## Finding the share of P replaced by N that gives Ga4AsP3 (Pmm2) the wanted lattice parameter a

Using PBE in SIESTA, I searched for the share of P replaced by N at which the lattice parameter a of Ga4AsP3 (Pmm2) equals 3.408 Å, within a tolerance of 0.030 Å. The calculations can only be carried out at 0, 33.3, 66.7 and 100 %, so the answer is limited to these settings.

A first run at 66.7 % gave a value of 3.617 Å. The result is too high, but a single run cannot indicate the direction. A second run at 100 % gave 3.400 Å. With this result the target is met within the tolerance, after two runs. If one interpolates between the runs, a value of exactly 3.408 Å corresponds to about 98.8 %.